Using Stillinger-Weber in LAMMPS 22 Jul 2025, the transverse speed of sound was calculated for one candidate at a time, to find which of 11 crystals that contain cadmium reaches 2.56 km/s, within 0.04 km/s.

The table below gives the mean atomic mass of each candidate, which is known beforehand.

| candidate | mean atomic mass (u) |
|---|---|
| Zn4CdTe4Se (R3m) | 96.33 |
| CdHg3TeS3 (P3m1) | 117.25 |
| ZnCdHgS3 (P3m1) | 79.09 |
| Cd3HgTeSe3 (P3m1) | 112.79 |
| Zn2Cd9HgS12 (Cm) | 71.99 |
| Cd4HgTe5 (Imm2) | 128.82 |
| ZnCd3Se4 (P2_1) | 89.81 |
| ZnCdHgTe3 (Cc) | 126.86 |
| Cd5HgSeS5 (P3m1) | 83.49 |
| Zn4CdSe3S2 (R3m) | 67.50 |
| Zn2Cd3HgTe6 (P1) | 119.51 |

Earlier data on crystals that contain cadmium point the way here. Those with a higher mean atomic mass mostly show a lower transverse speed of sound.

A first calculation for Zn2Cd9HgS12 yields a transverse speed of sound of 2.76 km/s.

Since the value is too high, the next candidate should have a higher mean atomic mass. That is Cd5HgSeS5, at 83.49 u, and it yields 2.58 km/s.

This crystal meets the target of 2.56 km/s and is the one we wanted. The search took two runs.